# Electron affinity across sheets that contain silicon: a targeted search

Aim: to find which of 11 sheets that contain silicon has an electron affinity of 3.4 eV, within 0.1 eV. The electron affinity is calculated with r2SCAN in VASP, one candidate at a time. Earlier calculations give the following values of mean nearest-neighbour distance for the candidates.

| candidate | mean nearest-neighbour distance (Å) |
|---|---|
| InSiS3 | 2.2439 |
| Zn3SiPb2Cl18 | 2.3993 |
| SiSn2S6 | 2.3931 |
| Zn3Si2PbCl18 | 2.3235 |
| Si5C3 | 1.8507 |
| SiAs | 2.3570 |
| Hg3SiPb2Cl18 | 2.4751 |
| InSiTeS2 | 2.3201 |
| Cd3SiPb2Cl18 | 2.4692 |
| ZnSiCl6 | 2.2519 |
| Mg3SiPb2Cl18 | 2.4236 |

Within sheets that contain silicon, the mean nearest-neighbour distance and the electron affinity have so far tended to rise together, those with a larger mean nearest-neighbour distance mostly having a larger electron affinity. This informs the selection.

1. First to be calculated is InSiS3, with 4.2 eV.
2. Above target. Next: Si5C3, smaller mean nearest-neighbour distance (1.8507 Å). Result: 3.3 eV.

That identifies the crystal in question, and the search stops here.